Among 11 crystals that contain copper, a crystal is sought whose Debye temperature equals 174.6 K to within 10.0 K. Candidates are calculated one after the other with PET-OMAD-S in UPET 0.3.1. The volume per atom of each candidate is known from earlier calculations and is listed below.

```
candidate        structure  volume per atom (Å³)
NiCu                  R-3m                10.755
CdCu2SnSe4            Ama2                24.040
Cu2AgPt               R-3m                13.750
CuI               wurtzite                26.421
CuAg3Ge2S6              P1                20.581
Cu2AgAuPd2Sn2           Pm                16.003
CuI            zinc blende                26.419
CuPt                P4/mmm                13.235
CuScO2            P6_3/mmc                12.550
Al3Cu               P4/mmm                14.590
Cd8Cu3Pt             Pm-3m                19.993
```

Earlier results for crystals that contain copper show that those with a larger volume per atom mostly have a lower Debye temperature. This guides the choice of candidates.

The search begins with Al3Cu, which gives 418.4 K. This is too high, so a crystal with a larger volume per atom is taken next: CuI (wurtzite), whose volume per atom is 26.421 Å³. It gives 181.8 K. This identifies the crystal sought, after two runs.